**A search over the biaxial strain in the (001) plane for a chosen minimum direct gap of Ge4Te3Se (Pmc2_1)**

For Ge4Te3Se (Pmc2_1), the goal is a minimum direct gap of 0.80 eV within 0.03 eV, and GLLB-SC calculations in GPAW 26.7.0 are used to find the biaxial strain in the (001) plane that achieves it. The crystal structures used here had been relaxed beforehand with a different method, r2SCAN+rVV10. Because the runs could be performed only at -1.5, 0, +1.5 and +3 %, the search for the wanted value is restricted to these settings.

The search opens with a run at 0 %, which gives 0.86 eV.

The value is too high. Because one run cannot indicate the direction, a second one at -1.5 % is needed, and it gives 0.73 eV. Neither -1.5 % nor 0 % meets the target within the tolerance, even though these neighbouring settings give results on either side of 0.80 eV. The smaller deviation belongs to 0 %, which gives 0.86 eV, while a straight line between the two results reaches the target near -0.7 %.